# Finding the pressure that gives ZrPCl (P-4m2) the wanted volume per atom

For ZrPCl (P-4m2), the volume per atom should come to 20.36 Å³, within 0.02 Å³, and the task is to find the pressure that does this. Calculations are made with PBEsol in VASP 6.6.1. For reference, the settings that can be run are 0, 0.5, 1 and 2 GPa. Values in between cannot be computed directly.

The run at 0 GPa comes out at 20.82 Å³. So far the result is too high. It is known that pressure lowers the volume per atom. That points to 1 GPa as the next setting, and it gives 20.59 Å³.

A straight line through the last two runs reaches the target at about 2.00 GPa. The nearest available setting is 2 GPa, which gives 20.37 Å³. This lies within the tolerance of the target, so the search ends here.